# Screening crystals of the CdI2 type by maximum zone-centre phonon frequency without LO shift

Target: a maximum zone-centre phonon frequency without LO shift of 285 cm⁻¹, within 10 cm⁻¹. Candidates: 8 crystals of the CdI2 type. Each is calculated with optB88-vdW in CP2K, one at a time.

The table below lists the bulk modulus of each candidate from earlier calculations.

```
candidate  bulk modulus (GPa)
TiSe2                    35.4
SiSe2                    38.8
SiO2                    103.9
PtS2                     53.7
SiS2                     48.6
SnSe2                    31.6
LiAu2                    94.8
HfTe2                    27.5
```

Earlier data on crystals of the CdI2 type show a trend. A higher bulk modulus mostly comes with a higher maximum zone-centre phonon frequency without LO shift.

The first candidate is HfTe2. Its maximum zone-centre phonon frequency without LO shift comes out at 165 cm⁻¹.

Too low. Next is SiS2, whose bulk modulus is higher at 48.6 GPa. The result is 557 cm⁻¹.

The linear estimate for the bulk modulus is about 34.0 GPa. TiSe2 comes closest among the remaining candidates, at 35.4 GPa. Result: 282 cm⁻¹.

This crystal is the one that was looked for.